For MnFeCo3Ni3 (R-3m), we search for the biaxial strain in the (0001) plane that gives a volume per atom of 11.55 Å³ within 0.03 Å³. The runs use MACE-MPA-0 in MACE. Calculations are available only at -1.5, -0.75, 0, +0.75 and +1.5 %.

Run one uses 0 % and gives 11.29 Å³.

The value so far is too low. Since stretching a crystal usually gives it more volume, the next run uses +1.5 %. It gives 11.54 Å³. The tolerance is met, and the search ends here.